The task is to find the share of Se replaced by S at which HfSnTe2Se2 (single layer) has a film height of 3.765 Å, to within 0.007 Å. I use PET-OMat-S in UPET 0.3.1 for the runs. The workflow only runs at a fixed set of settings, so I can choose among 0, 25, 50, 75 and 100 % and no other values.

The run at 50 % comes first and gives 3.743 Å.

Since the result is too low and one point does not show the direction, I add a run at 0 %. It yields 3.695 Å.

From the last two runs, a linear estimate gives roughly 73 %. I use 75 %, as close as the settings allow, and get 3.752 Å.

A straight line through the last two runs reaches the target at about 92 %. The nearest available setting is 100 %, which gives 3.788 Å.

The search ends without a match. The target of 3.765 Å lies between the results for 75 % and 100 %, two neighbouring settings, but neither result is within the tolerance. The closest is 75 %, with 3.752 Å. A straight line between the two results reaches the target at about 84 %.

For reference, here are all the runs from this workflow in the order in which they were carried out.

```
share replaced (%)  height (Å)
50                       3.743
0                        3.695
75                       3.752
100                      3.788
```